Target: a volume per atom of 22.69 Å³ ± 0.02 Å³ for AlAs (wurtzite), by adjusting the strain along [11-20] under uniaxial stress. Calculations: PBEsol, the unnamed code. Settings available for runs: -3.6, -2.4, -1.2 and 0 %. Intermediate values are not covered.

A first run at -2.4 % yields 22.55 Å³. So far the result is too low. It is known that stretching a crystal usually gives it more volume, so -1.2 % is the next setting to try. It gives 22.70 Å³.

This meets the target of 22.69 Å³ within tolerance, and the search ends after two runs in total. The runs suggest, by interpolation, that exactly 22.69 Å³ lies at about -1.28 %.